For SiGe7 (Cm), we look for the strain along [100] under uniaxial stress that brings the volume per atom to 22.32 Å³, to within 0.02 Å³, using LDA calculations in VASP. Runs can be done only at 0, +0.75, +1.5 and +2.25 %, and at no other settings.

Run one is at 0 % and comes out at 22.20 Å³.
+1.5 % comes next, because the value is too low and stretching a crystal usually gives it more volume. This run gives 22.42 Å³.
A straight line through the last two runs reaches the target at about +0.82 %. The nearest available setting is +0.75 %, which gives 22.31 Å³.
This is close enough to 22.32 Å³, and the search ends.